We now ask which of 9 crystals of space group P4/nmm that contain nitrogen has a mean nearest-neighbour distance of 2.3006 Å, within 0.0100 Å, calculating the mean nearest-neighbour distance for one candidate at a time with PBEsol in VASP 6.6.1.

The mean atomic mass of each candidate is known beforehand and is listed below.

```json
[
  {"candidate": "TiNbN2", "mean atomic mass (u)": 42.2},
  {"candidate": "LuN", "mean atomic mass (u)": 94.5},
  {"candidate": "ScAlN2", "mean atomic mass (u)": 25.0},
  {"candidate": "LaYN2", "mean atomic mass (u)": 64.0},
  {"candidate": "BaHfN2", "mean atomic mass (u)": 86.0},
  {"candidate": "ZrNbCN", "mean atomic mass (u)": 52.5},
  {"candidate": "Sc4AlGaN6", "mean atomic mass (u)": 30.0},
  {"candidate": "TaAlN", "mean atomic mass (u)": 74.0},
  {"candidate": "La2PN", "mean atomic mass (u)": 80.7}
]
```

Earlier results for crystals of space group P4/nmm that contain nitrogen show that those with a higher mean atomic mass mostly have a larger mean nearest-neighbour distance, and this guides our choice among the candidates.

The search opens with ScAlN2, whose calculated mean nearest-neighbour distance is 2.0140 Å.

To raise the result, a candidate with a higher mean atomic mass is selected: TaAlN (74.0 u), giving 2.2973 Å.

The result lies close enough to the target of 2.3006 Å, and this crystal is therefore the one sought.